This search covers 11 crystals that contain chlorine. The target is a band gap of 7.80 eV, within 0.20 eV. PBE0@PBE calculations in GPAW are run for one candidate at a time. All calculations start from structures that r2SCAN+D3(BJ) had already relaxed. Below, the candidates are listed with their known mean atomic mass.

| candidate | structure | mean atomic mass (u) |
|---|---|---|
| BeCl2 | Ibam | 26.6 |
| AuCl3 | P2_1/c | 75.8 |
| AlCl3 | C2/m | 33.3 |
| Mg3Bi2S2Cl8 | C2/m | 55.9 |
| Zn3Bi2S2Cl8 | C2/m | 64.1 |
| AuBiCl4 | Cmmm | 91.3 |
| BiSCl | Pnma | 92.2 |
| Cd3Br4Cl2 | P-1 | 80.9 |
| ZnCdBr2Cl2 | Cm | 68.1 |
| BiClO | P4/nmm | 86.8 |
| NbI2Cl2 | Immm | 83.5 |

The choice of candidates follows a trend seen in earlier results for crystals that contain chlorine. In these, a higher mean atomic mass usually comes with a smaller band gap. The search begins with Zn3Bi2S2Cl8, which gives a band gap of 4.39 eV. Too low, so we move to a lower mean atomic mass. The candidate is BeCl2, at 26.6 u. The calculation yields 8.61 eV. The target is estimated at a mean atomic mass of about 33.8 u by a straight line through the last two points, and AlCl3, with 33.3 u, is the closest remaining choice. It gives 7.40 eV. After three runs, the screening stops without a suitable crystal. The wanted mean atomic mass should lie between 26.6 u and 33.3 u, given the results and the rule that guided the search. No candidate left to try falls inside this window. The nearest value came from AlCl3, with 7.40 eV.